**Ca2Mn3O8 (C2/m): adjusting share of Mn replaced by Ti to reach a chosen lattice parameter b**

Goal: find the share of Mn replaced by Ti at which the lattice parameter b of Ca2Mn3O8 (C2/m) reaches 6.0313 Å, within 0.0070 Å. We run PBEsol calculations in the unnamed plane-wave code. The setup allows runs at 0, 33.3, 66.7 and 100 % and at no other settings.

At 0 % the calculation returns 5.8029 Å. Since the first run already uses an extreme setting and its value is too low, the search can only move one way. 66.7 % is next and gives 6.0267 Å. This is within the tolerance, so the search stops here.